## Adjusting pressure to reach a set change in volume per atom in Ba2NbBiO6 (P4/mmm)

For Ba2NbBiO6 (P4/mmm), the pressure was sought at which the change in volume per atom equalled -1.52 % to within 0.20 %. The runs used WC in SIESTA. The workflow allowed runs at 1.5, 3, 4.5 and 6 GPa and at no other settings.

At 4.5 GPa, the first run gave -3.05 %. As the value fell short of the target and one run could not show the direction, a second run was made at 3 GPa. It returned -2.08 %. Following a straight line through the last two points, the target was expected at about 2.1 GPa. The next run, at 1.5 GPa, gave -1.07 %. Between the neighbouring settings 1.5 GPa and 3 GPa the result crossed the target of -1.52 %, but neither setting gave a value within the tolerance, so no setting was found. The closest was 1.5 GPa at -1.07 %. On a straight line between the two results, the target was reached at about 2.2 GPa.